AgPbBrO (P4/nmm): pressure needed for a chosen band gap

This search looks for the pressure that brings the band gap of AgPbBrO (P4/nmm) to 0.75 eV, within 0.02 eV, using r2SCAN+rVV10 in VASP. The settings open to us are limited to 0, 1, 2, 3 and 4 GPa.

The first run, at 0 GPa, gives 0.65 eV. Result too low at the extreme setting used first. Only one side is left to try, starting with 2 GPa: 0.79 eV. The last two runs give a linear estimate of about 1.4 GPa. Nearest available: 1 GPa, with 0.69 eV. The target of 0.75 eV is bracketed by 1 GPa and 2 GPa, adjacent settings whose results both fall outside the tolerance. The nearer one is 2 GPa (0.79 eV). By straight-line interpolation the target would be reached at about 1.6 GPa.